We seek the biaxial strain in the (001) plane at which LiInTeO (Pmm2) has a Fermi velocity of 4.75 ×10⁵ m/s, to within 0.01 ×10⁵ m/s. The Fermi velocity is calculated with PBEsol using GPAW. The geometries used here come from an earlier relaxation with PBE. Consider only -2.25, -1.5, -0.75 and 0 %, since runs at any other setting are not possible here.

At -0.75 %, the calculation yields 4.65 ×10⁵ m/s.

Too low. To learn which way to move, a second run follows at -1.5 %, giving 4.75 ×10⁵ m/s.

This meets the target of 4.75 ×10⁵ m/s within the tolerance. The search ends after two runs.